Which of the films that contain gallium has the wanted electron affinity

The target is an electron affinity of 3.554 eV, within 0.030 eV. There are 12 films that contain gallium to choose from. Each is calculated in turn with PBEsol in CP2K 2026.2. These calculations start from structures relaxed with a different method, PBE. The band gap of every candidate is known from earlier calculations. We list them below.

\begin{tabular}{lrrr}
\hline
candidate & crystal structure & film & band gap (eV) \\
\hline
Ga3AlN4(11-20) & P3m1 & 6.4 Å & 1.894 \\
Ga3SbAsP(010) & Cm & 6.2 Å & 0.191 \\
Al3Ga2As3P2(100) & Imm2 & 4.0 Å & 1.889 \\
AlGa4Sb5(11-20) & R3m & 8.8 Å & 0.557 \\
Al3GaPN3(11-20) & P3m1 & 4.9 Å & 1.326 \\
AlGa2Sb2As(100) & Imm2 & 4.3 Å & 0.769 \\
GaAlN2(100) & Pca2\_1 & 5.5 Å & 2.180 \\
Al5Ga2N7(0001) & – & 15 Å, Ga at the surface & 2.202 \\
TaGaC2(11-20) & R3m & 8.6 Å & 0.554 \\
ScAlGaN3(11-20) & P3m1 & 9.2 Å & 1.109 \\
Ga2InBiAs2(11-20) & P3m1 & 8.6 Å & 0.539 \\
AlGa4As5(100) & I-4 & 13.6 Å & 0.800 \\
\hline
\end{tabular}

Earlier results for films that contain gallium show a trend. Those with a larger band gap mostly have a smaller electron affinity. We use this to guide the choice.

The search begins with Ga3SbAsP(010). Its electron affinity is 4.762 eV. The result is above the target. The next choice is Ga3AlN4(11-20), with a larger band gap of 1.894 eV. It gives 4.072 eV. Too high. A crystal with a larger band gap is next. Al5Ga2N7(0001) has 2.202 eV and gives 2.672 eV. This is too low, so the next candidate has a smaller band gap: GaAlN2(100), with 2.180 eV. It gives 3.582 eV. This matches the target of 3.554 eV. The search stops with this crystal.